The target is a band gap of 9.51 eV (within 0.09 eV) for LiF (rock salt). Calculations with LDA in SIESTA 5.4.2 locate the required pressure. We considered exclusively the values 0, 5, 10 and 20 GPa.

Initially, at 10 GPa, the value is 10.55 eV.

Above target after one run, the search continues at 0 GPa, with a result of 9.53 eV.

This lies within the tolerance of the target, so the search ends after two runs.